Candidates are calculated one after another until one has a work function of 4.67 eV, within 0.10 eV. The pool holds 10 films that contain fluorine. The method is PBEsol in VASP 6.6.1. The table below lists one value per candidate. That value is the mean nearest-neighbour distance, taken from earlier calculations.

```
candidate,crystal structure,film,mean nearest-neighbour distance (Å)
ZnCdNF(11-20),P3m1,8.5 Å,2.039
CuF2(010),P2_1/c,4.6 Å,1.945
BaAgF6(11-20),R-3m,11.3 Å,2.076
CdCoF4(010),Cmmm,3.5 Å,2.069
LiAgF2(10-10),R-3m,3.4 Å,1.909
MgFeF4(100),Cmmm,10.0 Å,1.979
TiOF(0001),R-3m,5.8 Å,2.083
NbSbF(11-20),R3m,4.6 Å,2.342
Cd2NF(11-20),R-3m,5.2 Å,2.251
Ag2F(11-20),CdI2 type,4.4 Å,2.392
```

Among films that contain fluorine, a larger mean nearest-neighbour distance mostly goes with a smaller work function. This rule comes from earlier results. It is used to pick the next candidate.

Candidate one is LiAgF2(10-10). The calculated value is 4.91 eV.

This is above the target. The next candidate should have a larger mean nearest-neighbour distance. The choice is CuF2(010) (1.945 Å), which gives 7.26 eV.

The result for CuF2(010) moved away from the target. This runs against the rule of thumb. So the mean nearest-neighbour distance is not all that counts. The search goes on. Since the value is too high, the search turns to a larger mean nearest-neighbour distance, choosing NbSbF(11-20) (2.342 Å). It gives 3.79 eV.

The last two results, joined by a straight line, suggest a mean nearest-neighbour distance of about 2.241 Å. Among those left, Cd2NF(11-20) (2.251 Å) is closest, and it gives 4.68 eV.

This is the crystal sought. The search stops after four runs.